A target minimum direct gap of 3.212 eV, with a tolerance of 0.020 eV, is set for NaZr2BiO6 (R3). The required biaxial strain in the (10-10) plane is located by calculations with LDA in SIESTA. All structures had previously been relaxed using r2SCAN. Runs are restricted to -2, -1, 0, +1 and +2 %.

A first run is made at +1 % and gives 3.306 eV.

A second run at -1 % is needed, because the first value is too high and one run gives no direction. It yields 3.129 eV.

From a straight line through the two most recent results, the target is expected near -0.1 %. At 0 %, the closest available setting, 3.220 eV is obtained.

The result is close enough to 3.212 eV, so the search is ended. In total, three runs were made.